Finding the biaxial strain in the (010) plane that gives ScInO3 (C2/m) a chosen band gap

We want to find the biaxial strain in the (010) plane at which ScInO3 (C2/m) has a band gap of 2.543 eV, give or take 0.010 eV. The runs use PBE in VASP 6.6.1. Keep in mind that calculations can be run only at 0, +1, +2 and +3 %, so the answer has to be one of these settings.

The first run, at 0 %, gives 2.729 eV.

Because the first run already sat at the end of the range and came out too high, every remaining setting lies on one side of it. We therefore continued with +2 % and obtained 2.537 eV. That is close enough to the target of 2.543 eV, and the search stops after two runs.